Which of 10 crystals that contain sodium reaches a shear modulus of 21 GPa, within 1 GPa? We answer by computing candidates in turn with PET-OMAD-S in UPET 0.3.1.

Previous calculations provide the volume per atom for all candidates. The table below collects them.

```json
[
  {"candidate": "NaScPd2", "structure": "P4/mmm", "volume per atom (Å³)": 18.35},
  {"candidate": "Na2MgZnAs2", "structure": "P-4m2", "volume per atom (Å³)": 21.19},
  {"candidate": "NaSrLiGeS4", "structure": "I-4", "volume per atom (Å³)": 21.67},
  {"candidate": "NaSbN2", "structure": "R-3m", "volume per atom (Å³)": 12.62},
  {"candidate": "NaSc2CuTe4", "structure": "P4/mmm", "volume per atom (Å³)": 24.68},
  {"candidate": "NaLi5", "structure": "P-62m", "volume per atom (Å³)": 22.93},
  {"candidate": "KNa7Se4", "structure": "P-43m", "volume per atom (Å³)": 27.42},
  {"candidate": "Cs5NaSe3", "structure": "P-62m", "volume per atom (Å³)": 43.82},
  {"candidate": "NaZnAs", "structure": "P4/nmm", "volume per atom (Å³)": 19.99},
  {"candidate": "NaPt4Sb2", "structure": "R-3m", "volume per atom (Å³)": 19.49}
]
```

In earlier results for crystals that contain sodium, a larger volume per atom usually accompanies a lower shear modulus. Candidates are chosen with this in mind.

Cs5NaSe3 is calculated first. The result is 3 GPa.

Since the value is below the target, we try KNa7Se4, with a smaller volume per atom of 27.42 Å³. This gives 11 GPa.

This falls short of the target. The next candidate has a smaller volume per atom. We choose NaLi5, with 22.93 Å³, which yields 4 GPa.

NaLi5 does not follow the trend. Its result moves away from the target, so the volume per atom is not the sole guide. The search goes on. Since the value is below the target, we try NaScPd2, with a smaller volume per atom of 18.35 Å³. This gives 22 GPa.

The target, 21 GPa, is thus met by this crystal. In total the search took four runs.